## Which of the films that contain gallium has the ionisation energy I want?

Among 9 films that contain gallium I want to find one with an ionisation energy of 5.1 eV, within 0.1 eV. The ionisation energy is computed with r2SCAN+D3(BJ) in the unnamed code for one candidate after another. The geometries used here come from an earlier relaxation with r2SCAN, which is a different method.

From earlier calculations I already know the band gap of each candidate:

```
candidate           crystal structure    film  band gap (eV)
ScGa3C3(11-20)                  P-6m2   8.6 Å            0.6
Ga2O3(001)                       C2/m  11.3 Å            1.8
LuGaO3(11-20)                     R3c  10.8 Å            3.4
Ga3InSb2As2(11-20)               P3m1  10.7 Å            0.9
Al2Ga2GeO8(001)                  C2/m   7.6 Å            2.0
GaIn5N6(10-10)                   P31m   5.2 Å            0.5
Sr2GaSbO6(100)                   I4/m  11.0 Å            1.6
AlGa3P2N2(010)                     Cm   8.8 Å            1.7
AlGaIn2Sb4(010)                    Cm   6.8 Å            0.4
```

For films that contain gallium, I know from earlier results that the ionisation energy mostly rises with the band gap. Where I need a higher ionisation energy, I pick a candidate whose band gap is larger. My first choice is Al2Ga2GeO8(001), with a result of 7.0 eV. Since the value lies above the target, I choose a crystal with a smaller band gap. This is GaIn5N6(10-10) (0.5 eV), which gives 5.1 eV. This is near enough to 5.1 eV, and I take this crystal as the one sought.